I looked for a crystal among 15 crystals of space group P3m1 that contain sulfur whose band gap is 0.9 eV, allowing 0.1 eV either way, using rSCAN in GPAW on one candidate at a time. Before these calculations I relaxed the structures with PBEsol.

For each candidate the table gives the known mean atomic mass.

| candidate | mean atomic mass (u) |
|---|---|
| BeCdSeS | 58.11 |
| Cu2SeS | 59.53 |
| In2CS | 68.43 |
| Zn2SeS | 60.45 |
| Mg6SeS5 | 32.09 |
| Cd6SeS5 | 76.14 |
| Zn4SeS3 | 54.58 |
| Zn2CdS3 | 56.56 |
| ZnHgSeS | 94.25 |
| MgCdSeS | 61.94 |
| Pb2SeS | 131.36 |
| Zn2BeSeS2 | 47.14 |
| MgZnCd2S4 | 55.34 |
| Zn6SeS5 | 52.63 |
| Hg2SeS | 128.05 |

I rely on a trend seen in earlier results for crystals of space group P3m1 that contain sulfur: those with a higher mean atomic mass mostly have a smaller band gap. Starting with MgZnCd2S4, I obtain a band gap of 2.2 eV. That is too high, so I take a crystal with a higher mean atomic mass: ZnHgSeS, with 94.25 u. It gives 0.3 eV. Going by a straight line through the last two results, the target lies near a mean atomic mass of 81.96 u. The closest remaining candidate is Cd6SeS5, at 76.14 u, which gives 1.2 eV. After three runs, I have not found a suitable crystal. The results and the search rule place the wanted mean atomic mass between 76.14 u and 94.25 u, and no remaining candidate lies there. Cd6SeS5 came closest, with 1.2 eV.